Which share of Cu replaced by Pt gives Cu3Sn (P6_3/mmc) a density of states near the Fermi level of 0.268 states/eV per atom, within 0.004 states/eV per atom? Calculations with PBEsol in GPAW settle this. The crystal structures used here are relaxed beforehand with r2SCAN. The workflow accepts only 0, 5.56, 8.33 and 16.67 % as settings, so the answer has to come from this list.

We begin with 8.33 %, which gives 0.307 states/eV per atom. Since the value is too high and one point gives no direction, we add a run at 0 %, which yields 0.258 states/eV per atom.

We take 5.56 % next, as the target lies between the values at 0 % and 8.33 %. This run gives 0.280 states/eV per atom. Our runs at 0 % and 5.56 % enclose 0.268 states/eV per atom, but both miss it by more than the tolerance, and no setting lies between them. We therefore report 0 % as the closest, with 0.258 states/eV per atom. A linear estimate places 0.268 states/eV per atom at about 2.5 %.